We seek, among 11 crystals that contain tin, a crystal with a maximum zone-centre phonon frequency without LO shift of 848.78 cm⁻¹. A deviation of 30.00 cm⁻¹ is accepted. Each candidate is calculated separately with LDA, using the unnamed code. Each candidate's bulk modulus is available from earlier calculations. These values appear in the table that follows.

```
candidate      structure  bulk modulus (GPa)
SrCaSn2O6         P4/mmm               174.7
SiGe2SnO8           C2/m               249.1
CuSnO2              P4mm                40.2
Ca2HfSnO6           C2/m               180.5
CaSn2PbO6         P4/mmm               176.8
BaSrTiSnO6          Pmm2               164.4
Mg8SiGe2Sn        I4/mmm                54.2
YPdSn       half-Heusler               100.0
Si3SnC4            P-43m               205.2
CePdSn      half-Heusler               100.7
HfCd2SnO6           C2/m               200.1
```

Earlier results for crystals that contain tin show a pattern. Those with a higher bulk modulus mostly have a higher maximum zone-centre phonon frequency without LO shift. This guides the choice of candidates.

1. First, BaSrTiSnO6 is calculated. Its maximum zone-centre phonon frequency without LO shift is 786.79 cm⁻¹.
2. Too low. We move to a higher bulk modulus and select Ca2HfSnO6, with 180.5 GPa. There the value is 788.01 cm⁻¹.
3. The value is too low. A higher bulk modulus is called for, so HfCd2SnO6 comes next (200.1 GPa). The result is 763.77 cm⁻¹.
4. Contrary to the guide, HfCd2SnO6 took us further from the target. Evidently the bulk modulus does not decide everything. We go on. Since the value is too low, the next candidate should have a higher bulk modulus. Si3SnC4 (205.2 GPa) is chosen and gives 800.72 cm⁻¹.
5. The result lies below the target. We therefore turn to a crystal with a higher bulk modulus: SiGe2SnO8, at 249.1 GPa. Its value is 839.27 cm⁻¹.

This crystal meets the requirement, and the search ends.